The goal here is to find the biaxial strain in the (0001) plane at which Al7Sb3As4 (R3m) has a volume per atom of 24.67 Å³, within 0.03 Å³. We answer this with LDA, using CP2K. The set of allowed settings is limited to -0.5, 0, +0.5 and +1 %.

The search begins with a run at +0.5 %, which gives 25.04 Å³. We know that stretching a crystal usually gives it more volume. With the current value too high, this points to -0.5 % as the next setting, which gives 24.67 Å³. With this result close enough to 24.67 Å³, the search ends after two runs.